### Finding the biaxial strain in the (001) plane at which SiGeO4 (P-42_1m) has a desired density

The aim was to find the biaxial strain in the (001) plane at which SiGeO4 (P-42_1m) attained a density of 5.21 g/cm³ within 0.01 g/cm³. Calculations were performed with r2SCAN in VASP. Only the settings -0.8, 0, +0.8 and +1.6 % were available for the calculations.

At +0.8 %, the initial run resulted in 5.27 g/cm³. The result was too high, so the next setting was taken on the side indicated by the relation that stretching a crystal usually lowers its density. +1.6 % was then calculated, giving 5.21 g/cm³. This value fell within the tolerance, so the search was concluded after two runs.